# A search over the strain along [100] under uniaxial stress for a target density of OsP2 (Pnnm)

The target is a density of 9.509 g/cm³ for OsP2 (Pnnm), with a tolerance of 0.008 g/cm³. The setting to be varied is the strain along [100] under uniaxial stress. All runs use PBEsol in the unnamed plane-wave code. Calculations are available only at the following settings: -2, -1, 0, +1 and +2 %.

We begin at 0 %. The result is 9.591 g/cm³. So far the result is too high. It is known that stretching a crystal usually lowers its density. The search therefore moves to +1 %. The value there is 9.550 g/cm³. A straight line through the two latest results suggests about +2.0 %. Since +2 % is the nearest setting, we run there. It gives 9.507 g/cm³. This lies within the tolerance of the target, so the search ends.